# Screening crystals that contain platinum by Sommerfeld coefficient

To find which of 10 crystals that contain platinum comes within 0.9 mJ/(K²·mol of atoms) of a Sommerfeld coefficient of 9.9 mJ/(K²·mol of atoms), I ran PBEsol+DMFT in w2dynamics for one candidate at a time. The structures used here were relaxed beforehand with PBEsol. The calculations assume a paramagnet at 600 K. Earlier calculations already give the quasiparticle mass enhancement of every candidate. They are listed below.

```
candidate	mass enhancement
VPt2 (Immm)	1.3
Co2PdPt (Pmmm)	4.3
Al2PtMo (P4/mmm)	1.3
Co3Pt (Cu3Au type)	2.4
VPt4 (I4/m)	1.1
Ni3Pt (Cu3Au type)	2.0
Ti2MnAl2FePt2 (P-4m2)	2.5
Co2NiPt (P4/mmm)	2.9
Ba2NiPtSe6 (P-3m1)	1.1
Cr3Pt (Pm-3n)	1.6
```

Earlier results for crystals that contain platinum show that those with a larger quasiparticle mass enhancement mostly have a larger Sommerfeld coefficient. I used this to choose the candidates.

First candidate: VPt2, giving 2.0 mJ/(K²·mol of atoms).

Since the value is too low, the next choice is Ni3Pt, whose quasiparticle mass enhancement is larger at 2.0. The result is 9.5 mJ/(K²·mol of atoms).

So this crystal is the one that was wanted, and no further candidates need to be checked.